**Screening crystals that contain copper for a specified Debye temperature**

To find a crystal with a Debye temperature of 414.4 K, within 9.0 K, among 11 crystals that contain copper, the candidates are calculated successively with EAM in LAMMPS.

The table below gives the mean atomic mass of every candidate, which is known in advance.

```
candidate         mean atomic mass (u)
ZrCu2Pd (P4/mmm)                 81.18
CoNi2Cu (P3m1)                   59.97
CoNi2Cu (I-4m2)                  59.97
FeCu (P4/mmm)                    59.70
Co5Cu (Cm)                       59.70
Co2Cu2Pt (R3m)                   88.01
CoCu2Pt (P4mm)                   95.28
Co2CuAg (P2/m)                   72.32
CoNi2Cu (Cmmm)                   59.97
Co3Cu5 (P-6m2)                   61.82
CuAu (P4/mmm)                   130.26
```

For crystals that contain copper, earlier results suggest that a higher mean atomic mass usually accompanies a lower Debye temperature, and the candidates are chosen with this in mind. The first calculation, for CoCu2Pt, gives a Debye temperature of 287.4 K. Since the value falls short of the target, the next candidate should have a lower mean atomic mass. The choice falls on CoNi2Cu (P3m1) (59.97 u), which gives 411.9 K. This identifies the crystal sought, and the search concludes after two runs.